Using GPAW at the LDA level, we looked for a crystal among 9 crystals that contain potassium whose Young's modulus is 24.96 GPa, within 6.00 GPa, one calculation at a time. Previous calculations provide the formation energy for every candidate, listed below.

| candidate | formation energy (eV/atom) |
|---|---|
| KYO2 (R-3m) | −3.1219 |
| K2Se (antifluorite) | −1.1388 |
| K2TeCl6 (Fm-3m) | −1.4565 |
| KSnBi (P6_3mc) | −0.2950 |
| KScO2 (R-3m) | −3.1365 |
| K2Li2SeS (Imma) | −1.3187 |
| KLaO2 (R-3m) | −2.9164 |
| KNbO2 (P6_3/mmc) | −2.5321 |
| K2Li2TeS (Imma) | −1.2121 |

Earlier results for crystals that contain potassium suggest that the Young's modulus is mostly lower where the formation energy is higher, and the search uses this as a guide.

First up is KNbO2: its Young's modulus comes out at 263.53 GPa. The value is too high, so the next candidate, K2Se, has a higher formation energy (−1.1388 eV/atom). It yields 24.35 GPa. So this is the one, and the search is complete after two runs.